# Finding the biaxial strain in the (0001) plane at which Ga4As3P (R3m) reaches a target minimum direct gap

In this protocol the biaxial strain in the (0001) plane is varied until the minimum direct gap of Ga4As3P (R3m), calculated with PBE in the unnamed code, matches 0.46 eV within 0.01 eV. Runs are available at -0.5, 0, +0.5 and +1 % and at no other setting.

We begin at 0 %, where the calculation yields 0.42 eV. The first value is below the target, and to learn which direction to take, we perform a second run at +1 %, where the result is 0.33 eV. The linear estimate from the last two runs places the target at roughly -0.44 %, so the next run is made at -0.5 %, the nearest setting available. It gives 0.46 eV. The result therefore agrees with the target of 0.46 eV within the tolerance, and no further runs are needed.